A crystal with a target band gap among crystals of space group Pm

Here the goal is a band gap of 3.03 eV, to within 0.10 eV, among 12 crystals of space group Pm. I did the calculations one by one with PBE in PySCF 2.15.1. All geometries had been relaxed with PBEsol before I ran these calculations. The mean atomic mass is already known for every candidate, as listed below.

| candidate | mean atomic mass (u) |
|---|---|
| Si10GeSn | 39.35 |
| La2Br5Cl | 89.10 |
| W2Mo2Si5Ge3 | 76.49 |
| Ga3AlN4 | 36.52 |
| Ga2In2SbAs3 | 89.45 |
| Al2Ga2Sb3As | 79.20 |
| KAuH2O2 | 45.01 |
| Si4GeSnN8 | 29.70 |
| SiGeSn2O8 | 38.84 |
| ScAl2GaN4 | 28.08 |
| AlGa2InSb4 | 96.04 |
| SiGe | 50.36 |

In earlier results for crystals of space group Pm, the ones with a higher mean atomic mass mostly had a smaller band gap, which is what I used here.

I began with Ga2In2SbAs3. Its band gap comes out at 0.00 eV. That is too low. The next candidate has a lower mean atomic mass. It is Ga3AlN4, at 36.52 u, and it gives 2.42 eV. The value is too low, so ScAl2GaN4 is tried next for its lower mean atomic mass of 28.08 u. It gives 3.07 eV. So this crystal is the answer, after three runs.